# TiTa2Nb2N5 (C2/m): finding the right biaxial strain in the (001) plane for a target in-plane stress

At which biaxial strain in the (001) plane does the in-plane stress of TiTa2Nb2N5 (C2/m) come to 2.865 GPa, give or take 0.400 GPa? We answer this with SevenNet-l3i5 runs in SevenNet 0.13.0. The available settings are limited to -1, -0.5, +0.5 and +1 %, and the answer must be sought among these.

We started at +0.5 % and got 2.105 GPa. The value so far is too low. Since more stretching needs more tensile stress, the next run uses +1 %, which gives 4.023 GPa. So the available settings skip over the target: +0.5 % and +1 % are adjacent, their results straddle 2.865 GPa, and both are outside the tolerance. Closest is +0.5 % at 2.105 GPa. Linear interpolation between them suggests about +0.70 %.